# Searching among crystals of space group C2/m for a given volume per atom

The search concerns 13 crystals of space group C2/m. The aim is to find one with a volume per atom of 17.1 Å³ ± 0.3 Å³, calculating the candidates one at a time with PBE+U in VASP. Known values of mean atomic mass for the candidates are listed below.

\begin{tabular}{lr}
\hline
candidate & mean atomic mass (u) \\
\hline
K2ZrCo2O6 & 35 \\
Cr3Fe2PdO8 & 36 \\
Na2Ni2TeO6 & 35 \\
CrFePbO5 & 49 \\
Mn2Ni3O8 & 32 \\
Li3Fe4SbO8 & 31 \\
Li4Mn3NiO8 & 24 \\
Zr2CdFe2F14 & 35 \\
Ti4Cr2Ag3O13 & 38 \\
CaNdCrO4 & 43 \\
K2Co3PdO6 & 38 \\
RbFe4O5F & 37 \\
CoNiAg2F7 & 42 \\
\hline
\end{tabular}

In earlier results for crystals of space group C2/m, the mean atomic mass and the volume per atom mostly rise together: a higher mean atomic mass comes with a larger volume per atom. The search uses this.

Cr3Fe2PdO8 is calculated first and gives a volume per atom of 11.4 Å³.

Since the value is too low, the search moves to a higher mean atomic mass. CrFePbO5, with 49 u, gives 16.9 Å³.

This crystal is the one sought, and the search ends.